This work finds, by PET-OMAD-S calculations with UPET, the biaxial strain in the (001) plane for which the mean nearest-neighbour distance of LiSiBO4 (I-4) equals 1.581 Å to within 0.001 Å. We considered exclusively the values -0.8, 0, +0.8 and +1.6 %.

Initially, at 0 %, the value is 1.574 Å. Because stretching a crystal usually moves its atoms apart, a result that is too low points to +0.8 % as the next setting. This run gives 1.577 Å.

The linear estimate from the last two runs is about +1.87 %. At +1.6 %, nearest to it, the result is 1.581 Å. This lies within the tolerance of the target, so the search ends after three runs.